The question is which of 11 crystals that contain iron has a formation energy of −0.44 eV/atom, within 0.04 eV/atom. I calculated the formation energy for one candidate at a time, with PBE+D3(BJ) in VASP.

From earlier calculations we have the volume per atom for each candidate:

\begin{tabular}{lrr}
\hline
candidate & structure & volume per atom (Å³) \\
\hline
VFeTe2S2 & Cm & 18.864 \\
NbFeS4 & P3m1 & 17.145 \\
FeSbS4 & P3m1 & 18.928 \\
TaFeS4 & P3m1 & 17.323 \\
Fe4Te3S & I4mm & 19.291 \\
Mn2FeO6 & Cmce & 10.879 \\
ZnFeAsCl & Cm & 22.223 \\
MnFeTeSe & Pmm2 & 19.242 \\
FeCoO4 & P2/m & 10.306 \\
TaFeP2I2 & P-6m2 & 20.436 \\
Fe4TeS3 & P4mm & 16.618 \\
\hline
\end{tabular}

Earlier results tell us something about crystals that contain iron. When the volume per atom is larger, the formation energy is mostly higher too. I relied on that. MnFeTeSe came first. Its formation energy is −0.19 eV/atom. Too high, so I picked NbFeS4, whose volume per atom is smaller at 17.145 Å³. Its result is −0.78 eV/atom. A straight line through the last two points suggests a volume per atom of about 18.353 Å³. So I took VFeTe2S2, at 18.864 Å³, the closest remaining match. That gives −0.46 eV/atom. That settles it, after three runs in total.